### Searching crystals of space group Cm for a target minimum direct gap

This page follows a search among 12 crystals of space group Cm for a minimum direct gap of 3.8 eV, within 0.1 eV. Each candidate gets its own PBE0@PBE calculation in GPAW. The crystal structures used here are relaxed beforehand with PBE.

The known mean atomic mass of every candidate appears in the following table.

```
candidate    mean atomic mass (u)
Zn4Se3S                        66
Al4GaSb5                       79
AlGaInP3                       51
Al12Sb3As8P                    55
Na2Bi2TeS3                     86
MgZn3O4                        36
Al2GaP3                        36
Al3GaIn2P6                     47
Si5Ge6Sn                       58
Ga2InN3                        49
YAlGa4N6                       40
Ge2SnTe2S                      92
```

Earlier results for crystals of space group Cm show that those with a higher mean atomic mass mostly have a smaller minimum direct gap. We use this to guide the choice.

The first candidate is Zn4Se3S, and its minimum direct gap comes out as 3.0 eV. This is too low, so we move to a crystal with a lower mean atomic mass: Al3GaIn2P6, with 47 u. It gives 2.8 eV. Contrary to the rule of thumb, the value for Al3GaIn2P6 lies further off, so the mean atomic mass is not the whole story. We need a higher result, so we take MgZn3O4, with a lower mean atomic mass of 36 u. The calculation gives 3.8 eV. This crystal matches the target of 3.8 eV, and the search ends.